Calculations with vdW-DF in SIESTA were run on one candidate at a time to find which of 11 crystals of space group P3m1 had a density of 4.05 g/cm³, within 0.09 g/cm³.

For each candidate, the mean atomic mass was known beforehand:

```
candidate   mean atomic mass (u)
MgCdTe2                    97.98
ZnHg3Se2S2                111.15
CsRbGeF6                   45.00
ZrCdSeC                    73.65
Al2PN                      24.74
GaInP2                     61.62
MgCdSe2                    73.66
NbSi2C3                    30.85
MoSi2C3                    31.36
MgZrSeC                    51.63
GaInN2                     53.14
```

The choice was guided by earlier results for crystals of space group P3m1: in most of them, a higher mean atomic mass came with a higher density.

The first calculation, for ZrCdSeC, gave 4.99 g/cm³.

The value was too high. The search moved to a lower mean atomic mass with MgZrSeC (51.63 u), which gave 3.67 g/cm³.

The last two results, joined by a straight line, suggested a mean atomic mass of about 57.97 u. The next run was therefore for GaInP2, at 61.62 u, and gave 4.08 g/cm³.

This crystal was accepted as the one sought, which ended the search.